This search concerns Mg4TeSeS2 (P3m1): which biaxial strain in the (0001) plane brings its minimum direct gap to 2.35 eV, within 0.01 eV? Each run is a calculation with HSE06@PBE in GPAW. The structures used were those relaxed previously with PBEsol, a separate method. The available settings are limited to -2, -1, 0, +1 and +2 %, and no runs can be made at other values.

The search begins at 0 %, with a result of 2.24 eV. The result falls short of the target. To find which way to go, a further run is made at −2 %, which gives 2.06 eV. The last two runs, joined by a straight line, point to about +1.2 %. At +1 %, the nearest setting available, the result is 2.31 eV. Going further in the same direction, to +2 %, gives 2.38 eV. Neither +1 % nor +2 % gives a result within the tolerance, although the target of 2.35 eV lies between them and no setting exists between the two. Of these, +2 % is closer, with 2.38 eV. By a straight line between the two results, the target would be reached at about +1.6 %.